The question is at which thickness of a film with (110) faces the minimum direct gap of PbSe (rock salt) comes to 1.681 eV, within 0.060 eV. It was answered by calculations with LDA using VASP 6.6.1. Runs are restricted to the settings 4.4, 8.7, 13.1 and 17.4 Å.

At 17.4 Å, the first calculation yielded 0.541 eV. With the first run placed at the end of the range and its value found to be too low, the settings on one side were excluded. The calculation at 13.1 Å followed and gave 0.688 eV. The direction proved correct but the step too small, and a further run at 8.7 Å gave 0.997 eV. Since the last step approached the target without reaching it, the setting was moved further, to 4.4 Å, yielding 1.668 eV. The target of 1.681 eV was thus met within the tolerance, and no further runs were made.